Which of the crystals of three elements reaches a chosen minimum direct gap

This section searches 11 crystals of three elements for a minimum direct gap of 2.630 eV, with a tolerance of 0.080 eV. We compute the minimum direct gap of one candidate after another with PBE+D3(BJ) in CP2K.

The starting point is the formation energy of each candidate, which earlier calculations supply as follows.

\begin{tabular}{lr}
\hline
candidate & formation energy (eV/atom) \\
\hline
ZnSnO2 (I4mm) & -1.2366 \\
HgSO4 (F-43m) & -0.7166 \\
Cs5RbI6 (P-3m1) & -1.8542 \\
KIF2 (R-3m) & -1.9157 \\
InAg7O4 (P2/m) & -0.0815 \\
GeSnS4 (P2/m) & -0.3835 \\
AlGa2P3 (P6\_3mc) & -0.4995 \\
ZnCd2Se3 (I-4m2) & -0.5794 \\
KBiO3 (R-3c) & -1.1252 \\
Cs3TlCl6 (Fm-3m) & -1.6075 \\
LiBiI4 (C2/m) & -1.0403 \\
\hline
\end{tabular}

The choice of the next candidate follows a trend seen in earlier results for crystals of three elements: a higher formation energy mostly comes with a smaller minimum direct gap.

1. We take GeSnS4 first and obtain a minimum direct gap of 0.941 eV.
2. This result is too low, so we turn to a crystal with a lower formation energy: ZnSnO2, whose formation energy is -1.2366 eV/atom. It gives 1.249 eV.
3. Too low a value calls for a lower formation energy. With -1.8542 eV/atom, Cs5RbI6 fits, and its calculation yields 3.905 eV.
4. The last two results, joined by a straight line, point to a formation energy of about -1.5577 eV/atom. Of the candidates left, Cs3TlCl6 (-1.6075 eV/atom) comes closest, and its calculation returns 2.581 eV.

Here the result agrees with the target of 2.630 eV, which identifies this crystal as the one sought.